### Reaching a target minimum direct gap in Si3Ge3N8 (P-6) by varying the strain along [1-100] under uniaxial stress

We want the strain along [1-100] under uniaxial stress at which Si3Ge3N8 (P-6) has a minimum direct gap of 2.95 eV. A deviation of up to 0.01 eV is acceptable. The calculations use PBEsol in VASP 6.6.1. Runs are available only at -1.5, 0, +1.5 and +3 %.

The starting point is 0 %. There the value is 3.04 eV. The value lies above the target. One point does not fix the direction. So we try +1.5 % next, which gives 2.95 eV. The target was 2.95 eV. This result lies within the tolerance, so we stop after two runs.